Cu3Sn (Pmmn): strain normal to the plane against biaxial strain in the (001) plane

At what biaxial strain in the (001) plane does the strain normal to the plane of Cu3Sn (Pmmn) reach 1.8 %, within 0.3 %? To be settled by PBEsol calculations in VASP. Calculations are limited to the settings -2.4, -1.2, +1.2 and +2.4 %.

First run at +2.4 %: −3.2 %. The result is too low, and a crystal that is stretched in a plane usually gets thinner across it. Moved to +1.2 % accordingly, which gives −1.6 %. From a linear estimate the target lies at about −1.3 %. The run at −1.2 %, as near as is available, gives 1.7 %. This is close enough to 1.8 %, so the search ends here, after three runs.